At which strain along [100] under uniaxial stress does the density of FeAgO2 (Cmcm) reach 6.22 g/cm³, within 0.01 g/cm³? We answer this with PET-OMat-S calculations in UPET 0.3.1. Keep in mind that runs exist for 0, +1, +2 and +3 % only.

The calculation at +2 % comes out at 6.25 g/cm³.

So far the value is too high. Since stretching a crystal usually lowers its density, the next run uses +3 %, which gives 6.22 g/cm³.

This is within the tolerance, so the search ends here.